This section follows a search through 14 crystals that contain potassium for a bulk modulus of 91.26 GPa, with a tolerance of 6.00 GPa, where each candidate was calculated in turn with PBEsol in the unnamed code.

Earlier calculations give the formation energy of every candidate, and these values are collected in the following table.

```
candidate            structure  formation energy (eV/atom)
KZnF3         cubic perovskite                       -2.56
K3I2Cl                   P-3m1                       -1.74
K4PCl                     R-3m                       -0.76
RbKNb2O6                P4/mmm                       -2.56
RbKBa6                   P-6m2                        0.12
KMnAgCl6                  P312                       -1.06
KLaZrO4                 P4/nmm                       -3.10
KNaGa2Te4                 I422                       -0.61
K2SeS2                  Cmc2_1                       -0.83
RbKAs2F12                  P-1                       -2.47
Rb2KTa3O9                 P3m1                       -2.68
CsKAg4IBrCl4                Pm                       -0.94
K2ZnCdP2                 P-6m2                       -0.37
KSnSb                   P6_3mc                       -0.33
```

Among crystals that contain potassium, a higher formation energy has mostly gone along with a lower bulk modulus in earlier results, which served as a guide in this search.

For K2SeS2, the first candidate, the calculated bulk modulus is 20.14 GPa. Being too low, the result leads to RbKAs2F12, a candidate with a lower formation energy of -2.47 eV/atom. Its calculation gives 11.82 GPa. With RbKAs2F12, the value moves away from the target rather than toward it, so the formation energy cannot be the whole story. The search therefore continues. As the result falls short of the target, KLaZrO4, with a lower formation energy of -3.10 eV/atom, is calculated next and gives 91.14 GPa. This is the crystal the search was looking for, so no further candidates were examined.